I looked for a crystal among 12 crystals that contain arsenic whose maximum zone-centre phonon frequency without LO shift is 438.84 cm⁻¹, allowing 8.00 cm⁻¹ either way, using PBEsol in VASP on one candidate at a time.

From earlier calculations I already have the bulk modulus for every candidate, listed below.

\begin{tabular}{lrr}
\hline
candidate & structure & bulk modulus (GPa) \\
\hline
Al5InAs3P3 & Cm & 76 \\
Al4GaAsP4 & Cm & 83 \\
In3Sb2As & Imm2 & 46 \\
AlIn2AsP2 & Cm & 69 \\
Ga4InSb3As2 & I-4m2 & 55 \\
In4SbAsP2 & P-42m & 56 \\
CsMg4As2P & P4/mmm & 30 \\
GaIn4As3P2 & R3m & 61 \\
BaAuAs & P6\_3/mmc & 60 \\
Ga4In3As7 & R3m & 61 \\
NaFeAs & P4/nmm & 52 \\
CaMg2AsP & P3m1 & 57 \\
\hline
\end{tabular}

I rely on a trend seen in earlier results for crystals that contain arsenic: those with a higher bulk modulus mostly have a higher maximum zone-centre phonon frequency without LO shift.

The first run, on In4SbAsP2, gives 291.41 cm⁻¹.

The result is too low. Next is Al4GaAsP4, whose bulk modulus is higher at 83 GPa, and it gives 435.20 cm⁻¹.

The result is close enough to 438.84 cm⁻¹, which makes this the crystal I was after.